The question is which of 12 crystals of space group I4mm has a shear modulus of 39.0 GPa, within 3.0 GPa. The shear modulus is calculated for one candidate at a time, with MACE-MPA-0 in MACE 0.3.16. We already have the volume per atom of each candidate from earlier calculations. The values are as follows.

| candidate | volume per atom (Å³) |
|---|---|
| Zn2FeRu3Si2 | 12.98 |
| Au6Pt6W3Mo | 16.73 |
| ZrNbVN3 | 10.92 |
| ScIrSi3 | 16.24 |
| SmNiPtSi2 | 16.74 |
| CoNiMo | 12.50 |
| CeGaNi2As | 16.74 |
| CoNiMoSi6 | 13.84 |
| HfTa2Nb2N5 | 11.16 |
| LuVHg | 21.04 |
| Al6Ni2PtRh2Ir | 13.21 |
| TiTaCu2Ag | 15.32 |

Earlier results for crystals of space group I4mm help here. In them, volume per atom and shear modulus mostly move in opposite directions. The choice of candidate follows from this. The search begins with LuVHg, which gives 28.9 GPa. This is below the target. A smaller volume per atom should help. SmNiPtSi2 has a volume per atom of 16.74 Å³, and its result is 35.4 GPa. Drawing a straight line through the two latest results gives a volume per atom of about 14.36 Å³. The nearest candidate left is CoNiMoSi6, with a volume per atom of 13.84 Å³. Its result is 60.5 GPa. The last two results define a straight line. That line reaches the target at a volume per atom of about 16.32 Å³. Of the candidates left, ScIrSi3 is nearest (16.24 Å³). It yields 39.2 GPa. This is within the tolerance of the target. This crystal is the one we were looking for.